The aim was a density of states near the Fermi level of 0.535 states/eV per atom for BaFe2As2 (I4/mmm), with a tolerance of 0.005 states/eV per atom, reached by varying the biaxial strain in the (001) plane. All runs were done in SIESTA at the PBE level. All crystals were taken in structures that had already been relaxed with PBEsol. Runs were available for 0, +1, +2 and +3 %, and only for these.

The run at 0 % came first and yielded 0.618 states/eV per atom. With the first run at the end of the range and its value too high, only one direction was left to search. The run at +1 % followed and returned 0.571 states/eV per atom.

From the last two runs, a linear estimate placed the target near +1.8 %. Since +2 % was the closest available setting, it was used, giving 0.534 states/eV per atom. Since this met the target within the tolerance, the search was complete after three runs.

The following table records every run in the order it was made.

```
strain (%)  DOS within 0.2 eV of the Fermi level (states/eV per atom)
0                                                               0.618
1                                                               0.571
2                                                               0.534
```